The share of S replaced by Te that gives Cd6SeS5 (Cm) a chosen density

At which share of S replaced by Te does the density of Cd6SeS5 (Cm) reach 5.26 g/cm³? A deviation of 0.04 g/cm³ is allowed. The runs use PET-OMat-S in UPET. The settings at which a calculation may be performed are restricted to 0, 40, 60, 80 and 100 %.

At 40 %, the first run yields 5.11 g/cm³. This is too low. One run does not show which way to go. So the second run is at 0 %. It gives 4.72 g/cm³.

Draw a straight line through the last two results. It meets the target near 55 %. The closest setting is 60 %, which gives 5.26 g/cm³. This result is within the tolerance. In total the search used three runs.